## Al2Ga2PN3 (Cm): finding the strain along [001] under uniaxial stress that gives a chosen uniaxial stress

The aim here is to find the strain along [001] under uniaxial stress that gives Al2Ga2PN3 (Cm) a uniaxial stress of -3.999 GPa, within 0.400 GPa. I ran the calculations with PET-OMat-S in UPET. Runs can be done at -2, -1, +1 and +2 % and at no other setting.

At +2 %, the first run gave 3.467 GPa.
The value so far is too high. Since more stretching needs more tensile stress, I moved to -1 %, which gave -1.870 GPa.
The last two runs put the target at about -2.2 % on a straight line. At -2 %, the nearest available setting, I got -3.794 GPa.
Since this lies within the tolerance, no further runs were needed. The search took three runs in total.